**The biaxial strain in the (001) plane at which LaAlO3 (cubic perovskite) attains a specified strain normal to the plane**

The strain normal to the plane of LaAlO3 (cubic perovskite) is to be brought to -1.37 %, within 0.20 %, by adjusting the biaxial strain in the (001) plane. All runs use r2SCAN in GPAW. Results can be obtained at -2, -1, +1 and +2 %. Intermediate or additional settings are not available.

Starting at -2 %, the value obtained is 1.60 %. At this stage the result is too high. It is known that a crystal that is stretched in a plane usually gets thinner across it. The search therefore moves to +1 %, where the value is -0.75 %. From the last two runs, a linear estimate puts the target at approximately +1.8 %. The nearest setting that can be used is +2 %, which gives -1.45 %. The value is sufficiently close to the target of -1.37 %, and the search is complete after three runs.

Table of all runs, listed in the order of execution:

```json
[
  {"strain (%)": -2, "normal strain (%)": 1.60},
  {"strain (%)": 1, "normal strain (%)": -0.75},
  {"strain (%)": 2, "normal strain (%)": -1.45}
]
```